Which of 14 films with (11-20) faces has an ionisation energy of 4.71 eV, within 0.09 eV? We answer this by calculating one candidate at a time with HSE06@PBE in GPAW 26.7.0. The calculations used structures that had first been relaxed with PBE.

Earlier calculations already give the band gap for every candidate. These values are collected in the following table.

| candidate | crystal structure | film | band gap (eV) |
|---|---|---|---|
| MgZn2CdO4(11-20) | P3m1 | 5.0 Å | 3.00 |
| ZnCdHgS3(11-20) | P3m1 | 6.1 Å | 2.46 |
| MgO(11-20) | P6_3/mmc | 8.8 Å | 4.55 |
| MgBeO2(11-20) | P3m1 | 9.1 Å | 5.09 |
| BaAg2S2(11-20) | P-3m1 | 4.4 Å | 2.27 |
| AlBiO3(11-20) | R3c | 8.1 Å | 4.00 |
| MgZnCdO3(11-20) | P3m1 | 8.4 Å | 2.57 |
| ZnS(11-20) | P6_3mc | 9.6 Å | 3.59 |
| Li4CdP2(11-20) | R-3m | 6.6 Å | 1.54 |
| MgTe(11-20) | wurtzite | 11.5 Å | 3.34 |
| Sr2SO(11-20) | R-3m | 7.9 Å | 3.19 |
| K3BrCl2(11-20) | P-6m2 | 8.9 Å | 5.30 |
| RbLaO2(11-20) | R-3m | 5.6 Å | 2.70 |
| Pb2TeS(11-20) | R-3m | 8.9 Å | 1.77 |

Earlier results for films with (11-20) faces show that those with a larger band gap mostly have a higher ionisation energy. This guides the choice of the next candidate.

For ZnS(11-20), the first candidate, the ionisation energy is 6.97 eV. The value exceeds the target. A candidate with a smaller band gap is Li4CdP2(11-20) (1.54 eV), and its result is 4.70 eV. This crystal is therefore the one we were looking for, and the search ends after two runs.